The question for InAgSi2O6 (I-42m) is at which pressure its minimum direct gap reaches 1.152 eV, within 0.010 eV. We answer it with WC calculations in FLEUR. Before these calculations, the structures had already been relaxed with PBE. We can run the calculation at 0, 4, 8 and 12 GPa, but not at settings between these values.

The first run, at 12 GPa, gives 1.341 eV.

The first run already used the setting at the end of the range, and its value came out too high. Only settings on one side remain, so the next run used 8 GPa, which gave 1.255 eV.

Taking a straight line through the last two runs, we expect the target near 3.2 GPa. The run at 4 GPa, the nearest setting available, gives 1.159 eV.

The value is within the tolerance, and we stopped the search at this point, after three runs in total.